Determination of the biaxial strain in the (100) plane at which WMoS4 (C2/m) attains a given effective hole mass

The effective hole mass of WMoS4 (C2/m) is to be brought to 1.097 mₑ, with a tolerance of 0.006 mₑ, by varying the biaxial strain in the (100) plane. All values are obtained from GFN1-xTB calculations in tblite. The calculations were performed on structures previously relaxed with PBE+D3(BJ). Calculations can be carried out at the following settings only: -0.5, 0, +0.5 and +1 %.

At 0 %, the calculation yields 1.058 mₑ. As the result lies too low and one run gives no direction, a second calculation is carried out at +1 %. It yields 0.989 mₑ.

If the last two points are joined by a straight line, the target is met at roughly -0.57 %. At -0.5 %, the nearest setting that can be used, the result is 1.100 mₑ. This value is accepted, as it lies within the tolerance of the target.